This search goes through 11 crystals that contain boron one at a time, calculating the mean nearest-neighbour distance with r2SCAN+rVV10 in VASP, until one reaches 2.2505 Å within 0.0200 Å. For guidance, the known mean atomic mass of each candidate:

```
candidate  structure  mean atomic mass (u)
GaBP2           P3m1                    36
InBAsP           R3m                    58
AlB2N3         P-3m1                    15
GaBAsN         P-6m2                    42
B4PN3           Imm2                    15
B2SbAs          P3m1                    55
Al3B5P2N6       P3m1                    18
AlBAsN          Amm2                    32
InB2N3          Cmcm                    30
B2Se3           R-3c                    52
GaBSbAs          R3m                    69
```

As a guide: in earlier results for crystals that contain boron, a higher mean atomic mass usually came with a larger mean nearest-neighbour distance. A first run on B2Se3 returns a mean nearest-neighbour distance of 1.9579 Å. The value falls short, so we pick GaBSbAs, with a higher mean atomic mass of 69 u. Result: 2.2510 Å. That is the one. Two runs in all.